Biaxial strain in the (001) plane as a handle on the volume per atom of Mg14SiBi (Amm2)

I looked for the biaxial strain in the (001) plane that brings the volume per atom of Mg14SiBi (Amm2) to 21.9 Å³, within 0.1 Å³, using PET-OMAD-S in UPET. Keep in mind that runs are only possible at -1.5, -0.75, 0, +0.75 and +1.5 %, so the answer has to be one of those settings.

At 0 %, the first calculation comes out at 22.2 Å³. As the value is too high and stretching a crystal usually gives it more volume, the search shifts to −1.5 %. That run gave 21.9 Å³. That's within the tolerance, so the search is done.